Finding the strain along [010] under uniaxial stress that gives As2Se3 (C2/m) a chosen transverse strain

We want to know at which strain along [010] under uniaxial stress the transverse strain of As2Se3 (C2/m) reaches -0.758 %, within 0.080 %. We answer this with r2SCAN+D3(BJ) calculations in VASP 6.6.1. Runs are available at -2, -1, +1 and +2 % and at no other settings.

Starting at -1 %, we get a result of 0.378 %. The value obtained so far is too high. Since a crystal that is stretched in one direction usually shrinks across it, the next run uses +2 %, which gives -0.742 %. The result is close enough to the target of -0.758 %, and no further runs are needed.